**Screening crystals that contain ruthenium for a target density**

Among 10 crystals that contain ruthenium, we searched for one with a density of 15.14 g/cm³, within 0.40 g/cm³, calculating one candidate at a time with VASP at the PBEsol level. The mean atomic mass of each candidate, which was already known, is listed in the following table.

<table>
<tr><th>candidate</th><th>mean atomic mass (u)</th></tr>
<tr><td>Al2Ru (P-1)</td><td>51.7</td></tr>
<tr><td>AlRu (rock salt)</td><td>64.0</td></tr>
<tr><td>RhRu (WC type)</td><td>102.0</td></tr>
<tr><td>Ti3RuO8 (Cmmm)</td><td>31.1</td></tr>
<tr><td>RuTc (WC type)</td><td>99.0</td></tr>
<tr><td>Al6Ru (Cmcm)</td><td>37.6</td></tr>
<tr><td>TaRu (CsCl type)</td><td>141.0</td></tr>
<tr><td>Ru3Si (Fm-3m)</td><td>82.8</td></tr>
<tr><td>RuS2 (Pa-3)</td><td>55.1</td></tr>
<tr><td>Ir2Ru5 (P1)</td><td>127.1</td></tr>
</table>

Since earlier results for crystals that contain ruthenium show that a higher mean atomic mass mostly goes with a higher density, the candidates are chosen with this in mind. The search starts with Ir2Ru5, which yields a density of 14.26 g/cm³. With the result below the target, we turned to TaRu, whose mean atomic mass of 141.0 u is higher, and found 15.12 g/cm³. This crystal is therefore the one that was looked for, and the search ends after two runs.